Among 10 crystals that contain barium, we seek one with a formation energy of -3.13 eV/atom within 0.09 eV/atom. The calculations use PBEsol as implemented in VASP, one candidate at a time. For each candidate, the volume per atom is known from previous calculations. These values are shown below.

```json
[
  {"candidate": "Ba2ZrSnSe6 (P4/mmm)", "volume per atom (Å³)": 28.889},
  {"candidate": "Ba2ScNbO6 (Pmm2)", "volume per atom (Å³)": 13.974},
  {"candidate": "BaTiO3 (cubic perovskite)", "volume per atom (Å³)": 12.533},
  {"candidate": "BaSrSi (half-Heusler)", "volume per atom (Å³)": 38.352},
  {"candidate": "Ba3ZrPb2O9 (P-3m1)", "volume per atom (Å³)": 15.358},
  {"candidate": "Ba3TaNbO8 (R3m)", "volume per atom (Å³)": 17.262},
  {"candidate": "BaSrRu2O6 (P4/mmm)", "volume per atom (Å³)": 12.349},
  {"candidate": "BaPtAs (P2_13)", "volume per atom (Å³)": 25.268},
  {"candidate": "Rb2BaMgP2O8 (P-3m1)", "volume per atom (Å³)": 13.811},
  {"candidate": "BaZnTeSe (R3m)", "volume per atom (Å³)": 29.112}
]
```

Previous results on crystals that contain barium indicate that the formation energy is mostly higher where the volume per atom is larger. The search relies on this trend.

Ba3TaNbO8 is calculated first. The result is -2.99 eV/atom.

This exceeds the target. The next candidate has a smaller volume per atom. We choose Ba2ScNbO6, with 13.974 Å³, which yields -3.18 eV/atom.

The target, -3.13 eV/atom, is thus met by this crystal. In total the search took two runs.